We look for the pressure that brings the mean nearest-neighbour distance of LiNbO3 (R-3) to 1.899 Å, with a tolerance of 0.002 Å. Each run uses PBEsol in VASP. Only the settings 0, 4, 8 and 12 GPa are available for runs.

At 0 GPa, the first calculation yields 1.936 Å. The current value is too high. From physics we know that pressure usually brings the atoms closer together, so 8 GPa is the sensible next choice. It yields 1.909 Å. A straight line through the two latest points meets the target at roughly 11.0 GPa. At 12 GPa, the nearest setting, the result is 1.898 Å. That meets the target within the tolerance. The search ends here, after three runs.